## Selecting from crystals of space group Cm by density

To find a density of 4.633 g/cm³ within 0.300 g/cm³ among 10 crystals of space group Cm, candidates are calculated one at a time with PET-OMat-S in UPET.

Known values of mean atomic mass for the candidates are given below.

| candidate | mean atomic mass (u) |
|---|---|
| Zr3Hf5S4 | 107.9 |
| Zr3Hf2TiN4 | 73.5 |
| SiGe7 | 67.1 |
| Ti2Nb3CrN6 | 42.5 |
| Si3Sn4Pb | 95.8 |
| AlGa3PN3 | 38.6 |
| Hf2TaNb2CN4 | 79.2 |
| TaWN2 | 98.2 |
| NaLiNbO2 | 31.0 |
| FeCoB | 41.9 |

Previous results for crystals of space group Cm link a higher mean atomic mass mostly to a higher density, and the choice is based on this. Si3Sn4Pb comes first and gives 5.161 g/cm³. The value exceeds the target, so Hf2TaNb2CN4, with a lower mean atomic mass of 79.2 u, comes next and gives 11.489 g/cm³. Hf2TaNb2CN4 moved away from the target despite the rule of thumb, showing that the mean atomic mass does not decide alone. The search continues. Since the result is too high, we turn to a lower mean atomic mass and take NaLiNbO2 (31.0 u). It gives 3.959 g/cm³. From the last two results, a straight line suggests a mean atomic mass of about 35.3 u. AlGa3PN3, with 38.6 u, is nearest among the rest and gives 4.755 g/cm³. AlGa3PN3 gives 4.755 g/cm³, which meets the target of 4.633 g/cm³ after four runs.